The task is to set the biaxial strain in the (100) plane so that the density of Sn (I4_1/amd) is 7.170 g/cm³, give or take 0.010 g/cm³. We use r2SCAN calculations in VASP. Only the following settings are possible for the runs: -0.8, 0, +0.8 and +1.6 %.

At 0 %, the first run gives 7.142 g/cm³.

The result was too low, so the setting had to change. From physics, stretching a crystal usually lowers its density. This points to -0.8 %, which gave 7.200 g/cm³. The search ends without a match. The target is 7.170 g/cm³. The results for -0.8 % and 0 % lie on either side of it, but neither is close enough. The best is 0 %, which gave 7.142 g/cm³. Linear interpolation puts the target at about -0.39 %.